**Finding the strain along [001] under uniaxial stress that sets the uniaxial stress of AlAgB4C4 (P2/m)**

This search looks for the strain along [001] under uniaxial stress at which the uniaxial stress of AlAgB4C4 (P2/m) comes to -0.7 GPa, within 0.1 GPa. Each run uses PET-OMAD-S in UPET. Only the values -1, -0.5, +0.5 and +1 % can be sampled in the calculations.

The first run, at +1 %, gives 1.2 GPa. The value so far is too high. We know that more stretching needs more tensile stress. The next run therefore used -0.5 %. It gave -0.7 GPa. The result is within the tolerance, so the search stops. In total we made two runs.